The question was which of 8 crystals of space group Pa-3 had a volume per atom of 21.74 Å³, within 0.30 Å³. The volume per atom was calculated for one candidate at a time with PET-MAD-S 1.6 in UPET 0.3.1. Each candidate's mean atomic mass had been known before the search and is given here.

<table>
<tr><th>candidate</th><th>mean atomic mass (u)</th></tr>
<tr><td>RuSe2</td><td>86.34</td></tr>
<tr><td>SiP2</td><td>30.01</td></tr>
<tr><td>ReTe2</td><td>147.14</td></tr>
<tr><td>PdSb2</td><td>116.65</td></tr>
<tr><td>WAs2</td><td>111.23</td></tr>
<tr><td>RuS2</td><td>55.06</td></tr>
<tr><td>OsS2</td><td>84.78</td></tr>
<tr><td>AuSb2</td><td>146.83</td></tr>
</table>

The choice of candidates followed earlier results for crystals of space group Pa-3, in which a higher mean atomic mass mostly came with a larger volume per atom. For the first candidate, AuSb2, the result was 25.70 Å³. To bring the value down, PdSb2 was calculated next, its mean atomic mass being 116.65 u and thus lower. The result was 23.25 Å³. From the last two results, a straight line gave a mean atomic mass of about 98.05 u for the target. RuSe2, at 86.34 u, was the nearest remaining crystal and gave 17.98 Å³. Taking a linear estimate through the two latest results, the target corresponded to a mean atomic mass of about 107.97 u. WAs2 came nearest with 111.23 u and gave 19.87 Å³. The search stopped at this point. Its guiding rule, applied to the results obtained so far, pointed to a mean atomic mass between 111.23 u and 116.65 u. No untried candidate had a mean atomic mass in that interval. The nearest value found was 23.25 Å³, for PdSb2.